The task here is to find the biaxial strain in its plane that brings the band gap of InSe (single layer) to 2.416 eV, with a tolerance of 0.006 eV. The answer comes from calculations with HSE06@PBE using GPAW. The crystal structures were relaxed beforehand with LDA, a different method from the one used for these values. Calculations are available only at the following settings: 0, +1, +2 and +3 %.

The search begins at +1 %, where the result is 2.374 eV. The value is too low. Since one run cannot tell us in which direction to move, we try a second setting, +2 %, and obtain 2.336 eV.

A straight line through the last two runs reaches the target at about -0.1 %. The nearest available setting is 0 %, which gives 2.417 eV. This lies close enough to the target, and we stop here.

The runs described above are set out in the next table, in the same order in which they were carried out.

```
strain (%)	band gap (eV)
1	2.374
2	2.336
0	2.417
```